For Nb (bcc), the share of Nb replaced by W is sought at which the Young's modulus equals 225 GPa to within 10 GPa. The calculations employ PBEsol and were run in VASP 6.6.1. Calculations can be carried out only at the following settings: 25, 50, 75 and 100 %.

The initial run was made at 25 % and produced 133 GPa. The starting setting was the most extreme one available. Its value fell short of the target. Settings on the far side do not exist, so the search moved the other way. With 50 %, the value is 230 GPa. The result is within the tolerance, so no further runs are required. If the runs are interpolated, 225 GPa exactly is expected at approximately 48.7 %.